The question is which pressure brings the band gap of Al2GaInO6 (R3) to 5.320 eV within 0.020 eV. It is answered by runs with G0W0@PBE in VASP. The structures were relaxed with PBEsol before these calculations. The available settings are limited to 0, 2.5, 5 and 7.5 GPa.

The first run, at 0 GPa, gives 5.199 eV. The first run used a setting at one end of the range. Its value was too low. Only settings on one side remain. The next run uses 5 GPa. It gives 5.449 eV. A straight line through the last two runs reaches the target near 2.4 GPa. The nearest available setting is 2.5 GPa, which gives 5.328 eV. This meets the target of 5.320 eV. The search took three runs.